The task is to find the biaxial strain in its plane at which NbSe2 (single layer) has a maximum zone-centre phonon frequency without LO shift of 296 cm⁻¹, within 1 cm⁻¹. The runs use PBEsol in GPAW 26.7.0. Only the following settings are available: -0.5, 0, +0.5 and +1 %.

At -0.5 %, the first run gives 299 cm⁻¹.

A value that is too high at an end setting leaves one direction open. The search takes that direction. 0 % gives 295 cm⁻¹.

The tolerance is met. The search stops here.

By interpolation, the value would be exactly 296 cm⁻¹ at about -0.125 %.